### Target surface energy among films with (111) faces

Among 11 films with (111) faces, one with a surface energy of 0.66 J/m², within 0.08 J/m², is sought. Candidates are calculated one at a time with LDA in VASP. The mean nearest-neighbour distance of each candidate is known from earlier calculations:

```
candidate	crystal structure	film	mean nearest-neighbour distance (Å)
CoSi2(111)	fluorite	6.1 Å	2.2647
W(111)	bcc	10.1 Å	2.5657
YSn3(111)	Cu3Au type	8.0 Å	3.1601
InPd3(111)	Cu3Au type	9.1 Å	2.7440
Mg3Cd(111)	Cu3Au type	12.5 Å	3.0550
FeNi3(111)	Cu3Au type	8.0 Å	2.3866
Na2Te(111)	antifluorite	16.4 Å	3.0609
PtSn2(111)	fluorite	7.6 Å	2.7514
AuSn2(111)	fluorite	3.8 Å	2.8431
LuMg3(111)	Cu3Au type	10.4 Å	3.0999
NiSi2(111)	fluorite	15.5 Å	2.3038
```

In earlier results for films with (111) faces, the surface energy is mostly lower where the mean nearest-neighbour distance is larger. Candidates are chosen accordingly.

The first candidate is InPd3(111), with a surface energy of 1.48 J/m². Since the value is too high, the search moves to a larger mean nearest-neighbour distance: Mg3Cd(111) (3.0550 Å), giving 0.64 J/m². With the result inside the tolerance of the target, this crystal is the one sought. The search took two runs.